Search over number of layers for AuBiAsCl (R3m): the energy above the bulk should come to 0.50 J/m² within 0.01 J/m². Calculations: PBE+D3(BJ), GPAW 26.7.0. Runs are limited to 1, 2, 3 and 4 layers.

Starting at 2 layers, the result is 0.55 J/m². Above target. To find the direction, a second run at 3 layers: 0.57 J/m².

The step went the wrong way, so the next run is at 1 layer. Result: 0.50 J/m². This is within the tolerance, so the search ends.